Among 10 crystals of space group I4/mmm that contain fluorine, the search is for a crystal with a formation energy of -0.4239 eV/atom, within 0.1000 eV/atom, and the candidates are taken one by one and calculated with PBEsol using Quantum ESPRESSO.

Previous calculations supply the volume per atom of all candidates considered here, which are listed in the following table.

```
candidate	volume per atom (Å³)
Au5Cl4F	27.4
Mg2CdPbF8	12.5
Ba2Co2S2OF2	16.8
Ag5Cl4F	20.4
Cu5Br4F	17.8
Li5Br4F	19.1
Ag5Br4F	22.6
Ba2NiF6	14.7
K2CdCl2F2	25.5
Rb4SrMgZn2F12	15.2
```

For crystals of space group I4/mmm that contain fluorine, earlier results indicate that a larger volume per atom mostly comes with a higher formation energy. This relation is used to direct the search.

1. The first candidate is Mg2CdPbF8, and its formation energy is calculated to be -2.7584 eV/atom.
2. The result is too low, so a candidate with a larger volume per atom is needed, and Ag5Br4F, at 22.6 Å³, gives -0.4366 eV/atom.

This crystal thus meets the target of -0.4239 eV/atom, which concludes the search.